## Which of the crystals that contain chlorine has the wanted band gap

Among 11 crystals that contain chlorine, one is sought whose band gap lies within 0.20 eV of 4.40 eV. Candidates are calculated one after the other, using HSE06@PBE in GPAW. Before these calculations, each structure had been relaxed with PBE. Each candidate is listed below with its mean atomic mass, which is already known.

| candidate | structure | mean atomic mass (u) |
|---|---|---|
| Li6S2ICl | P4/mmm | 26.8 |
| Cs3BrCl2 | P-6m2 | 91.6 |
| K2Au2I3Cl3 | Fmm2 | 95.9 |
| BaCl2 | fluorite | 69.4 |
| KNaCl2 | R-3m | 33.2 |
| K2HCl | P4/mbm | 28.7 |
| TlCl | zinc blende | 119.9 |
| Ba2Cl2O | Cmmm | 72.3 |
| In3ICl2 | P-6m2 | 90.4 |
| CsBa2AsCl2 | P-6m2 | 92.2 |
| CsSnICl2 | P4/mmm | 89.9 |

The choice is guided by earlier results for crystals that contain chlorine. In these, a higher mean atomic mass mostly comes with a smaller band gap.

1. The search starts with CsSnICl2. The result is 0.88 eV.
2. This is too low. A crystal with a lower mean atomic mass is next: KNaCl2, with 33.2 u. It gives 6.24 eV.
3. This is too high. A crystal with a higher mean atomic mass is next: BaCl2, with 69.4 u. It gives 6.71 eV.
4. The run for BaCl2 went the wrong way. The mean atomic mass evidently does not settle the outcome by itself. Since the result is too high, I moved to Ba2Cl2O, whose mean atomic mass is higher at 72.3 u, and this gives 4.51 eV.

The search ends with this crystal, after four runs. Its result is within the tolerance.